In this section I try to find which of 12 films with (001) faces has an ionisation energy of 7.03 eV to within 0.20 eV, calculating the ionisation energy of one candidate after another with LAK in VASP. Before these calculations, the structures of the crystals had been relaxed with a different method, r2SCAN.

The band gap of each candidate is already known from earlier calculations and is listed in the table below.

```
candidate      crystal structure                     film  band gap (eV)
Pb3TeSe2(001)               Immm                   13.2 Å            1.3
Sc2AlN3(001)                C2/m                   17.7 Å            1.2
BaO2(001)                 I4/mmm                   13.5 Å            2.9
YN(001)                rock salt                   14.6 Å            0.8
MgHf2O5(001)                Cmcm                   10.4 Å            3.9
Li4HN(001)                I4_1/a                    7.4 Å            0.9
SnO2(001)                   Pbcn                   13.1 Å            1.2
YAsO4(001)                I4_1/a                   11.1 Å            4.7
NbInO4(001)                 P2/c                   10.3 Å            3.2
SrSnTe2(001)                   –  13 Å, Sn at the surface            0.9
KSbS2(001)                  C2/c                   14.6 Å            1.7
PbS(001)               rock salt                   14.8 Å            1.4
```

Earlier results for films with (001) faces show that those with a larger band gap mostly also have a higher ionisation energy, and this trend was used to guide the choice of candidates.

The first candidate is PbS(001), whose ionisation energy comes out as 4.48 eV. Because the last result is too low, NbInO4(001) was taken next, as its band gap of 3.2 eV is larger, and the calculation gives 7.08 eV. That is within the tolerance, which identifies this crystal as the one being searched for.